**Which of the crystals that contain titanium has the wanted minimum direct gap**

The target is a minimum direct gap of 0.7 eV, within 0.1 eV. There are 12 crystals that contain titanium to choose from. Each is calculated in turn with PBE in GPAW. Earlier calculations report the formation energy for all candidates. The values are collected in the following table.

```
candidate,formation energy (eV/atom)
TiO2 (fluorite),-2.73
BaTiH2S2 (Pmm2),-0.92
KLaTi2O6 (P4/mmm),-3.03
HfTi2O6 (C2),-3.05
HfTiO4 (I-4m2),-3.22
TiSi3O8 (C2),-2.76
TiSi3O8 (Immm),-2.58
Zr2HfTiS8 (P-4m2),-1.24
CaTiO3 (R3m),-3.07
TiPt2SnS8 (C2/m),-0.55
TiMnO3 (R-3),-2.37
Ca2TiSnO6 (Amm2),-2.58
```

Among crystals that contain titanium, a higher formation energy mostly goes with a smaller minimum direct gap. This follows from earlier results and guides the search.

HfTiO4 is the first candidate. It gives 2.5 eV. The value exceeds the target. TiMnO3, whose formation energy is higher at -2.37 eV/atom, is calculated next. It gives 1.4 eV. Too high. A crystal with a higher formation energy is next. BaTiH2S2 has -0.92 eV/atom and gives 0.7 eV. This crystal meets the target. The search took three runs.